Calculations with PET-OMat-S in UPET are used to find the biaxial strain in the (0001) plane at which the volume per atom of CdSe (wurtzite) matches 29.207 Å³, with a tolerance of 0.050 Å³. Runs were possible at -3, -2, -1 and 0 % only, and the discussion below is confined to these settings.

At 0 %, the initial calculation yields a value of 29.895 Å³. At −2 %, the calculation gives 29.204 Å³. This setting was selected because the preceding value was too high and because stretching a crystal usually gives it more volume. As this value is within the tolerance of the target, the search is concluded, having required two runs in total. Interpolation between the calculated points indicates that exactly 29.207 Å³ would correspond to a setting of about −1.99 %.